Solution: choosing the thickness of a film with (010) faces that gives Mg2ZnCdO4 (Amm2) its wanted surface energy

Sought is the thickness of a film with (010) faces that brings the surface energy of Mg2ZnCdO4 (Amm2) to 2.76 J/m², to within 0.06 J/m², as calculated with MACE-MPA-0 in MACE. The setting must be one of 4, 8, 12 and 16 Å, as no other runs are possible.

To begin, 8 Å is tried, giving 2.57 J/m².

The result lies below the target. To find the direction, a second run is made at 16 Å: 0.87 J/m².

The last step went the wrong way, so the next run is at 4 Å, on the other side. It gives 2.72 J/m².

This meets the target: 4 Å gives 2.72 J/m², after three runs.

Below is a summary of all runs, kept in the order in which they were performed.

<table>
<tr><th>thickness (Å)</th><th>surface energy (J/m²)</th></tr>
<tr><td>8</td><td>2.57</td></tr>
<tr><td>16</td><td>0.87</td></tr>
<tr><td>4</td><td>2.72</td></tr>
</table>